Our goal was a density of 12.06 g/cm³, within 0.01 g/cm³, for WMo5 (P4/mmm). The question was which strain along [001] under uniaxial stress gave this, and we found out by calculation with PBEsol in VASP 6.6.1. We could only run calculations at -2.4, -1.6, -0.8 and 0 %, so we limited the search to these settings.

The first run, at 0 %, gave 11.92 g/cm³. We were too low at this stage. Since stretching a crystal usually lowers its density, we moved to -1.6 %, on the side that should correct this. That run gave 12.01 g/cm³. A straight line through the last two runs reached the target at about -2.49 %. The nearest setting available was -2.4 %, which gave 12.06 g/cm³. This met the target of 12.06 g/cm³ within the tolerance, so we stopped.